The task is to find the pressure at which Nb (bcc) has a product of resistivity and mean free path of 3.75 ×10⁻¹⁶ Ω m², within 0.01 ×10⁻¹⁶ Ω m², using PBE in FLEUR. These calculations use structures previously relaxed with PBEsol. Calculations are available only at 0, 5, 10, 15 and 20 GPa.

The first result, at 0 GPa, is 3.84 ×10⁻¹⁶ Ω m².

At the first setting, which lies at one end of those available, the value is too high. It follows that the next candidate is 10 GPa. This run gives 3.68 ×10⁻¹⁶ Ω m².

The last two runs, joined by a straight line, point to about 5.6 GPa. At 5 GPa, the nearest available setting, the value is 3.75 ×10⁻¹⁶ Ω m².

That is close enough to 3.75 ×10⁻¹⁶ Ω m². The search needed three runs in all.